To find a formation energy of −1.899 eV/atom, within 0.100 eV/atom, among 10 crystals that contain scandium, I ran r2SCAN calculations in VASP for one candidate after another. Earlier calculations provide the mean nearest-neighbour distance for every candidate, as shown in the following table.

| candidate | structure | mean nearest-neighbour distance (Å) |
|---|---|---|
| ScAl5N6 | C2/m | 2.0010 |
| ScNbO4 | P-4m2 | 2.0102 |
| YSc2AlN4 | Cmme | 2.2008 |
| YSc4AlN6 | P2/m | 2.2202 |
| Sc2GaInS6 | R3 | 2.4856 |
| ScZrAl | P3m1 | 2.8625 |
| Sc2TaNbO8 | C222 | 1.9922 |
| LaSc4InN6 | C2/m | 2.2126 |
| NaScF4 | R-3m | 2.1269 |
| LaScAl4 | Pmma | 2.8707 |

For crystals that contain scandium, previous results indicate that the mean nearest-neighbour distance and the formation energy tend to rise together: where the mean nearest-neighbour distance is larger, the formation energy is mostly higher as well. This informs the order of candidates.

Starting with ScZrAl, the result is −0.372 eV/atom.

The value is too high. Moving to a smaller mean nearest-neighbour distance, the next candidate was Sc2GaInS6, with 2.4856 Å, and it gave −1.401 eV/atom.

A linear estimate from the last two points places the target near a mean nearest-neighbour distance of 2.3032 Å. The closest remaining candidate is YSc4AlN6, at 2.2202 Å, which yielded −1.932 eV/atom.

That matches the target of −1.899 eV/atom, so this crystal is the one looked for.